# Search over biaxial strain in the (001) plane for a set minimum direct gap of Cs2GePbI6 (Fm-3m)

The question is which biaxial strain in the (001) plane brings the minimum direct gap of Cs2GePbI6 (Fm-3m) to 0.799 eV, within 0.004 eV. Calculations with PBEsol in VASP answer it. The available settings are 0, +1, +2 and +3 %. No others can be run.

The search starts at 0 %. The result is 0.740 eV. The first setting lay at the edge of the range. The resulting value was too low. The search could only continue in one direction. It continued with +1 %. The value there is 0.772 eV. A straight line through the last two runs reaches the target near +1.8 %. The nearest available setting is +2 %. It gives 0.799 eV. This is within the tolerance. The search ends.